Selecting one of the crystals of space group Cm that contain sulfur by its minimum direct gap

Which of 10 crystals of space group Cm that contain sulfur reaches a minimum direct gap of 1.505 eV, within 0.050 eV? To answer this, I computed the minimum direct gap of one candidate at a time with r2SCAN+D3(BJ) in VASP. The mean nearest-neighbour distance of every candidate is known from earlier calculations and is given in the following table.

| candidate | mean nearest-neighbour distance (Å) |
|---|---|
| Sb4Te4SeS | 2.876 |
| Ga6Te2Se3S | 2.450 |
| Ga2In2Se3S | 2.508 |
| Mo4Se5S3 | 2.452 |
| In6Te2Se3S | 2.652 |
| Bi3SbTeSe3S2 | 2.826 |
| W3SeS5 | 2.417 |
| Ga5InS6 | 2.340 |
| W4SeS7 | 2.414 |
| In2SeS | 2.591 |

For crystals of space group Cm that contain sulfur, previous results indicate that the minimum direct gap is mostly smaller when the mean nearest-neighbour distance is larger. This guided my selection.

1. I began with W3SeS5 and found a minimum direct gap of 1.914 eV.
2. That is too high. Moving to a larger mean nearest-neighbour distance, I calculated In2SeS, whose mean nearest-neighbour distance is 2.591 Å, and found 1.822 eV.
3. This is too high, so I turned to a crystal with a larger mean nearest-neighbour distance: In6Te2Se3S, whose mean nearest-neighbour distance is 2.652 Å. It gave 0.835 eV.

After three runs, the search ends without a match. The results so far, together with the rule that guided the search, place the wanted crystal at a mean nearest-neighbour distance between 2.591 Å and 2.652 Å, yet none of the untried candidates falls in that interval. The closest value I obtained was 1.822 eV, for In2SeS.